Which of 9 crystals that contain bromine has a minimum direct gap of 5.547 eV, within 0.080 eV? We calculate the minimum direct gap with r2SCAN in GPAW, one candidate after another. The table below collects the formation energy of every candidate from earlier calculations.

<table>
<tr><th>candidate</th><th>structure</th><th>formation energy (eV/atom)</th></tr>
<tr><td>Na3BrCl2</td><td>I4/mmm</td><td>−2.02</td></tr>
<tr><td>K3SbBr6</td><td>Fm-3m</td><td>−1.51</td></tr>
<tr><td>Cs3InBr6</td><td>Fm-3m</td><td>−1.75</td></tr>
<tr><td>CsPbIBr2</td><td>Amm2</td><td>−1.51</td></tr>
<tr><td>Mg4IBr7</td><td>Cm</td><td>−1.73</td></tr>
<tr><td>Cs4CdPb3Br12</td><td>Im-3m</td><td>−1.60</td></tr>
<tr><td>CsRbPdIBr5</td><td>Imm2</td><td>−1.26</td></tr>
<tr><td>CsKGe2Br6</td><td>Pm</td><td>−1.32</td></tr>
<tr><td>KAgBr2</td><td>P-3m1</td><td>−1.27</td></tr>
</table>

Among crystals that contain bromine, a higher formation energy mostly goes with a smaller minimum direct gap, according to earlier results. The search uses this to pick the next candidate.

We begin with CsRbPdIBr5, which gives 0.537 eV. This is too low, so we turn to a crystal with a lower formation energy: Cs3InBr6, with −1.75 eV/atom, which gives 3.400 eV. To bring the result up, we take a crystal with a lower formation energy, namely Na3BrCl2 at −2.02 eV/atom. Its result is 5.523 eV. This crystal meets the target of 5.547 eV, and the search stops.